We search 8 crystals that contain oxygen for a volume per atom of 13.4 Å³, within 0.3 Å³, with one PBE+U calculation in VASP 6.6.1 per candidate. Known values of mean atomic mass for the candidates are given below.

```json
[
  {"candidate": "V2CdNiO6", "structure": "P1", "mean atomic mass (u)": 37},
  {"candidate": "VTlO3", "structure": "Pbcm", "mean atomic mass (u)": 61},
  {"candidate": "BaVN2O8", "structure": "C2/m", "mean atomic mass (u)": 29},
  {"candidate": "V2CrAg3O6", "structure": "C2/m", "mean atomic mass (u)": 48},
  {"candidate": "SrGdFe2O5", "structure": "Pmc2_1", "mean atomic mass (u)": 49},
  {"candidate": "Y3Mn4BiO14", "structure": "R-3m", "mean atomic mass (u)": 42},
  {"candidate": "RbFeGeO4", "structure": "Pnma", "mean atomic mass (u)": 40},
  {"candidate": "V2CdCoO7", "structure": "Ima2", "mean atomic mass (u)": 35}
]
```

The choice uses the trend found earlier for crystals that contain oxygen: a higher mean atomic mass mostly comes with a larger volume per atom.

The search begins with Y3Mn4BiO14, with a volume per atom of 11.7 Å³. Too low. The next candidate has a higher mean atomic mass: V2CrAg3O6, at 48 u, gives 12.8 Å³. A straight line through the last two results puts the target at a mean atomic mass of about 51 u. Of those left, SrGdFe2O5 (49 u) comes nearest and gives 13.4 Å³. It is thus the crystal sought, identified after three runs.